Here 8 crystals that contain sulfur are checked one at a time for a minimum direct gap of 1.500 eV, to within 0.070 eV, using r2SCAN in VASP. For reference, the table below gives the formation energy of the candidates, taken from earlier calculations.

\begin{tabular}{lrr}
\hline
candidate & structure & formation energy (eV/atom) \\
\hline
NaIrS2 & P-3m1 & -0.8729 \\
MgCd5SeS5 & P31m & -0.9249 \\
Mg2GaAgS4 & Pmn2\_1 & -1.1509 \\
Mg3HgSe2S2 & P3m1 & -1.2006 \\
MgSO4 & Cmcm & -2.1531 \\
Cd5Te2Se2S & Imm2 & -0.6644 \\
SnBiPS6 & R3 & -0.1902 \\
AgGaS2 & P-4m2 & -0.6067 \\
\hline
\end{tabular}

For crystals that contain sulfur, the formation energy and the minimum direct gap have mostly moved in opposite directions in earlier results. So we pick candidates with that in mind.

Candidate one is SnBiPS6, which gives 1.100 eV. That is too low, so next is a crystal with a lower formation energy. This is Cd5Te2Se2S, at -0.6644 eV/atom, and it gives 0.928 eV. Cd5Te2Se2S went the wrong way, which shows that the formation energy alone does not settle it. Since the result is too low, we turn to NaIrS2, which has a lower formation energy (-0.8729 eV/atom). It gives 1.565 eV. That fits the target of 1.500 eV. The crystal is found after three runs.